The task was to set the share of As replaced by P so that CaHgAs (P-62m) had a lattice parameter a of 7.613 Å, within 0.009 Å. Calculations with PBEsol in VASP 6.6.1 answered it. Runs were possible only at 0, 33.3, 66.7 and 100 %.

The first run was at 100 %. It gave 7.429 Å. The first run sat at the edge of the available settings, and its value came out too low. That left one side to search. 33.3 % came next and gave 7.543 Å.

The last step went the right way but not far enough. The next run was at 0 %. It gave 7.618 Å. This was within the tolerance. The search stopped. The runs, interpolated, put exactly 7.613 Å at about 2.2 %.

For reference, every run is listed below in the order it was made.

\begin{tabular}{lr}
\hline
share replaced (\%) & a (Å) \\
\hline
100 & 7.429 \\
33.3 & 7.543 \\
0 & 7.618 \\
\hline
\end{tabular}